We are looking for a crystal with a substitution energy of 1.043 eV, within 0.070 eV, among 10 silver-doped crystals. The substitution energy of each candidate is calculated with PBE in Quantum ESPRESSO 7.5, one by one. We can start from earlier results, which give the following values of distance to the site's neighbours for the candidates.

| candidate | crystal structure | defect | mean distance to neighbours (Å) |
|---|---|---|---|
| Hf2NiPtGe2 | P-4m2 | Ag-doped, cell of 24 atoms | 2.69 |
| CdSiN2 | R3m | Ag-doped, cell of 28 atoms | 2.24 |
| Pd | fcc | Ag-doped, cell of 27 atoms | 2.80 |
| Na2CaOF2 | P4/mmm | Ag-doped, cell of 24 atoms | 2.39 |
| NaAu2 | cubic Laves | Ag-doped, cell of 24 atoms | 2.80 |
| ZnTe | zinc blende | Ag-doped, cell of 32 atoms | 2.76 |
| YNi2Si2 | I4/mmm | Ag-doped, cell of 25 atoms | 2.47 |
| CoNi2S4 | I4_1/amd | Ag-doped, cell of 28 atoms | 2.41 |
| Zr2Au | I4/mmm | Ag-doped, cell of 27 atoms | 3.09 |
| MnSe | NiAs type | Ag-doped, cell of 36 atoms | 2.78 |

Past results for silver-doped crystals point the way, since a larger distance to the site's neighbours in these crystals has mostly come with a lower substitution energy.

1. Our first calculation, for Ag-doped Pd, gives -0.035 eV.
2. Since the value falls short, we look for a smaller distance to the site's neighbours and choose Ag-doped CoNi2S4, with 2.41 Å. Its result is 1.244 eV.
3. The last two results, joined by a straight line, reach the target at a distance to the site's neighbours of about 2.47 Å. Among the remaining crystals, Ag-doped YNi2Si2 is nearest with 2.47 Å, giving 1.494 eV.
4. Ag-doped YNi2Si2 breaks the rule of thumb. Its result lies further from the target, which shows that the distance to the site's neighbours alone does not decide the outcome. Since the value is too high, we turn to Ag-doped Hf2NiPtGe2, with a larger distance to the site's neighbours of 2.69 Å. The result is 2.365 eV.
5. The result for Ag-doped Hf2NiPtGe2 moved away from the target, against the rule of thumb, so the distance to the site's neighbours is not all that counts. The search goes on. As the result is too high, the search moves to a larger distance to the site's neighbours and takes Ag-doped MnSe (2.78 Å), which comes out at 0.994 eV.

So this is the crystal we set out to find, and it took five runs to get there.